Screening films that contain potassium for a target electron affinity

This search looks among 8 films that contain potassium for one with an electron affinity of 2.0 eV, within 0.1 eV. Candidates are calculated one by one with PBE in CP2K. These calculations start from structures relaxed with a different method, PBEsol. We start from known values of the band gap. Earlier calculations give them for all candidates, as listed below.

| candidate | crystal structure | film | band gap (eV) |
|---|---|---|---|
| KLaTi2O6(100) | I-42m | 8.2 Å | 2.326 |
| Rb2K3Cl5(010) | C2/m | 10.7 Å | 4.336 |
| CsRb2K3Br6(11-20) | – | 7 Å, Rb at the surface | 3.805 |
| RbK5Cl6(010) | C2/m | 13.4 Å | 4.373 |
| K2ZnCdBi2(11-20) | P-6m2 | 9.6 Å | 0.634 |
| KY2AgO4(010) | C2/m | 8.6 Å | 2.491 |
| KHS(010) | P2_1/m | 12.2 Å | 3.133 |
| KLaC2O6(010) | C2/m | 10.1 Å | 3.873 |

Among films that contain potassium, a larger band gap mostly goes with a smaller electron affinity. This follows from earlier results and guides the search.

For RbK5Cl6(010), the first candidate, the calculated electron affinity is 1.5 eV.

This is under the target. Next is KHS(010), with a smaller band gap of 3.133 eV. The result is 1.7 eV.

Since the value is too low, we move to a smaller band gap. The candidate is KY2AgO4(010) (2.491 eV), which gives 1.8 eV.

The result is below the target. The next choice is KLaTi2O6(100), with a smaller band gap of 2.326 eV. It gives 3.7 eV.

The search ends without a match. From the results so far and the search rule, the wanted crystal should have a band gap between 2.326 eV and 2.491 eV. No untried candidate lies in that range. The closest result was that of KY2AgO4(010), at 1.8 eV.